## Searching crystals of two elements for a given mean nearest-neighbour distance

Here we look for a crystal among 11 crystals of two elements with a mean nearest-neighbour distance of 2.413 Å, within 0.050 Å, calculating the mean nearest-neighbour distance with PET-OMAD-S in UPET candidate by candidate.

The table below gives the known mean atomic mass for each candidate.

```
candidate,structure,mean atomic mass (u)
MgH2,Pbcn,8.8
PtRh,I4_1/amd,149.0
WO3,P4/ncc,58.0
MgS,zinc blende,28.2
Al2Te3,R3,87.4
TiGe,CsCl type,60.2
LaY,P4/mmm,113.9
Nb5Sn3,I4/mcm,102.6
Sn5Bi3,R3m,152.6
RhIr3,Cu3Au type,169.9
MgZn,R-3m,44.8
```

The choice here is guided by earlier results for crystals of two elements, where a higher mean atomic mass has mostly come with a larger mean nearest-neighbour distance.

The first crystal calculated is LaY. Its mean nearest-neighbour distance is 3.481 Å.

To bring the value down, a crystal with a lower mean atomic mass is needed. MgH2, with a mean atomic mass of 8.8 u, gives 1.903 Å.

Drawing a straight line through the two latest results, the target should lie near a mean atomic mass of 42.8 u. The closest remaining candidate is MgZn (44.8 u), which yields 2.851 Å.

The last two results, joined by a straight line, suggest a mean atomic mass of about 28.2 u. Next is therefore MgS, at 28.2 u, the nearest remaining candidate, giving 2.446 Å.

This crystal is within the tolerance, and the search is complete.